Looking through crystals that contain gallium for the right band gap

The search ran over 10 crystals that contain gallium, looking for a band gap of 1.55 eV within 0.09 eV. Candidates were calculated one after another with mBJ in VASP. All the crystal structures had been relaxed beforehand with PBE, and those were the structures the calculations used. This was the mean atomic mass we already knew for each candidate:

| candidate | mean atomic mass (u) |
|---|---|
| Ga2PN (P-4m2) | 46 |
| Al2GaIn2Sb5 (Cm) | 96 |
| ScAlGa2N4 (R3m) | 33 |
| Al5GaN6 (P31m) | 24 |
| AlGaIn2S6 (Cm) | 52 |
| AlGa2InAs4 (Cm) | 73 |
| GaIn3O6 (R3) | 51 |
| Ga4As3P (I-42m) | 67 |
| Ga2Ag2SeS3 (C2) | 66 |
| Al2Ga4As3P3 (Cm) | 54 |

Earlier results for crystals that contain gallium showed that those with a higher mean atomic mass mostly had a smaller band gap. We used that to guide the choice. We picked Al5GaN6 to start with, and it came out at 4.77 eV. It was too high, so we went for a crystal with a higher mean atomic mass. That was AlGa2InAs4, at 73 u, and it came out at 0.98 eV. Going by a straight line through the two latest results, we wanted a mean atomic mass near 66 u. That pointed to Ga2Ag2SeS3, with 66 u, which gave 1.90 eV. We drew a straight line through the last two points, which hit the target at a mean atomic mass of about 69 u. The closest remaining candidate was Ga4As3P (67 u), and it came out at 1.56 eV. So this was the crystal we had been looking for.